Which of the crystals of space group Cm reaches the wanted band gap?

Among 8 crystals of space group Cm, we look for a band gap of 2.25 eV, within 0.05 eV. One candidate at a time, r2SCAN calculations in the unnamed plane-wave code give the band gap. For each candidate, we already know the formation energy from previous calculations. The table collects these values.

```
candidate     formation energy (eV/atom)
Li2GeSe3                          -0.782
Sc2Zn2GaInO8                      -2.407
Si9GeSnC                           0.227
Zr4Si3Ge5                         -0.628
Bi5SbAs6                           0.063
ZnGaCuSe3                         -0.651
Cd2PbTe2Se                        -0.514
AlB2SbAsP                         -0.013
```

We choose candidates using a trend from earlier results for crystals of space group Cm: where the formation energy is higher, the band gap is mostly smaller.

We start with ZnGaCuSe3, which gives 0.43 eV. We need a higher result, so we take Sc2Zn2GaInO8, with a lower formation energy of -2.407 eV/atom. The calculation gives 2.28 eV. This crystal meets the target of 2.25 eV, so the search ends after two runs.